### Finding the biaxial strain in the (001) plane that gives In2CO (P4/mmm) a chosen density

For In2CO (P4/mmm), the density should reach 7.87 g/cm³, within 0.02 g/cm³. The biaxial strain in the (001) plane needed is found with PBE in GPAW. Calculations are available only at -2, -1, 0, +1 and +2 %.

The first result, at 0 %, is 7.78 g/cm³. The value so far is too low. Since stretching a crystal usually lowers its density, the next setting is -2 %, which gives 7.98 g/cm³. Through the last two results, a straight line meets the target at about -0.9 %, so the next run is at -1 %. It gives 7.88 g/cm³. This meets the target of 7.87 g/cm³ within the tolerance after three runs.